Among 12 crystals of space group P4/mmm, find one with a formation energy of -2.2108 eV/atom to within 0.0900 eV/atom. Each candidate needs its own PBEsol calculation in SIESTA.

The table shows the mean nearest-neighbour distance for every candidate, taken from earlier calculations.

```
candidate,mean nearest-neighbour distance (Å)
Sr2ZrHfO6,2.222
TaAlCo2,2.504
Zn2CoAu,2.522
ZrHfN2,2.268
MgTaPt2,2.772
Be2PtRu,2.396
LuYMg6,3.229
CsKSn2I6,3.328
ZnSnS2,2.876
K2PdCl4,2.559
Ba2NbPbO6,2.217
NaTi2SbC,2.314
```

Earlier results for crystals of space group P4/mmm show a pattern. Those with a larger mean nearest-neighbour distance mostly have a higher formation energy. This guides our choice. The first candidate is LuYMg6. Its formation energy comes out at -0.0399 eV/atom. This is above the target. Next comes TaAlCo2, whose mean nearest-neighbour distance is smaller: 2.504 Å. It gives -0.4050 eV/atom. That is too high. So we pick a crystal with a smaller mean nearest-neighbour distance: Ba2NbPbO6, whose mean nearest-neighbour distance is 2.217 Å. It gives -2.5256 eV/atom. Drawing a straight line through the last two results suggests a mean nearest-neighbour distance of about 2.260 Å. Next is ZrHfN2, which comes nearest with 2.268 Å. It returns -2.1897 eV/atom. This crystal meets the target of -2.2108 eV/atom. The search is complete.